The pressure at which the density of Al2AsP (R3m) reaches 3.128 g/cm³, within 0.010 g/cm³, was sought by calculations at the GFN1-xTB level with tblite 0.8.0. No runs can be carried out except at 0, 1.5, 3 and 6 GPa.

At 0 GPa, a value of 3.094 g/cm³ was obtained in the first run.

A value that is too low has been obtained up to this point. Since pressure raises the density, the setting 1.5 GPa is selected next, and the result is 3.159 g/cm³. Between 0 GPa and 1.5 GPa, which are neighbours among the available settings, the target of 3.128 g/cm³ is passed, but neither of their results falls within the tolerance. The result closest to the target is that of 1.5 GPa, with 3.159 g/cm³. By a straight line between the two results, the target would be reached at about 0.8 GPa.